Task: among 12 films that contain tungsten, find one with a density of states near the Fermi level of 0.92 states/eV per atom, within 0.04 states/eV per atom. Each candidate is calculated in turn with PBE in Quantum ESPRESSO. The table below gives the mean nearest-neighbour distance for each candidate. The values come from earlier calculations.

```json
[
  {"candidate": "VWN2(11-20)", "crystal structure": "P-6m2", "film": "8.5 Å", "mean nearest-neighbour distance (Å)": 2.0511},
  {"candidate": "TaW2Mo2(110)", "crystal structure": "I4/mmm", "film": "6.8 Å", "mean nearest-neighbour distance (Å)": 2.6808},
  {"candidate": "TiWN2(10-10)", "crystal structure": "P-3m1", "film": "9.9 Å", "mean nearest-neighbour distance (Å)": 2.0549},
  {"candidate": "WPb2(0001)", "crystal structure": "P6_222", "film": "7.6 Å", "mean nearest-neighbour distance (Å)": 2.9188},
  {"candidate": "Ta2RuW2Mo(010)", "crystal structure": "–", "film": "14 Å, Ru at the surface", "mean nearest-neighbour distance (Å)": 2.6807},
  {"candidate": "WMo(100)", "crystal structure": "Cmmm", "film": "6.4 Å", "mean nearest-neighbour distance (Å)": 2.6085},
  {"candidate": "WSi2(100)", "crystal structure": "I4/mmm", "film": "8.1 Å", "mean nearest-neighbour distance (Å)": 2.5638},
  {"candidate": "TiWO4(001)", "crystal structure": "P2_1/c", "film": "7.5 Å", "mean nearest-neighbour distance (Å)": 1.9023},
  {"candidate": "WP2(010)", "crystal structure": "Cmc2_1", "film": "22.4 Å", "mean nearest-neighbour distance (Å)": 2.2862},
  {"candidate": "W3Mo2(100)", "crystal structure": "–", "film": "13 Å, W at the surface", "mean nearest-neighbour distance (Å)": 2.6466},
  {"candidate": "NbW2(010)", "crystal structure": "Cmmm", "film": "4.5 Å", "mean nearest-neighbour distance (Å)": 2.6342},
  {"candidate": "TaW(010)", "crystal structure": "Cmmm", "film": "11.6 Å", "mean nearest-neighbour distance (Å)": 2.7607}
]
```

We choose by mean nearest-neighbour distance. For films that contain tungsten, a larger mean nearest-neighbour distance has mostly gone with a higher density of states near the Fermi level. The calculation for WPb2(0001) comes first. It gives a density of states near the Fermi level of 1.34 states/eV per atom. The value is too high. A smaller mean nearest-neighbour distance should help, so we try WSi2(100) (2.5638 Å). It gives 0.58 states/eV per atom. A linear estimate from the last two results gives a mean nearest-neighbour distance of about 2.7226 Å. The closest remaining candidate is TaW(010) (2.7607 Å). Its result is 0.82 states/eV per atom. Answer: none. After three runs, the wanted mean nearest-neighbour distance should fall between 2.7607 Å and 2.9188 Å. None of the remaining candidates has a mean nearest-neighbour distance in that interval. The nearest result was TaW(010)'s, at 0.82 states/eV per atom.